## Finding the thickness of a film with (100) faces at which Hf4TiC5 (C2/m) reaches a target density of states near the Fermi level

At which thickness of a film with (100) faces does the density of states near the Fermi level of Hf4TiC5 (C2/m) come to 0.489 states/eV per atom, within 0.030 states/eV per atom? This is determined with PBEsol in VASP. The accessible settings are limited to 4.6, 9.3, 13.9 and 18.6 Å.

A first run at 13.9 Å gives 0.350 states/eV per atom.
The result is below the target. To find the direction, a second run is made at 4.6 Å, which gives 0.809 states/eV per atom.
The target lies between the results at 4.6 Å and 13.9 Å, so the next run is at 9.3 Å, between them. It gives 0.502 states/eV per atom.
The result matches the target of 0.489 states/eV per atom within tolerance, and no further runs are needed.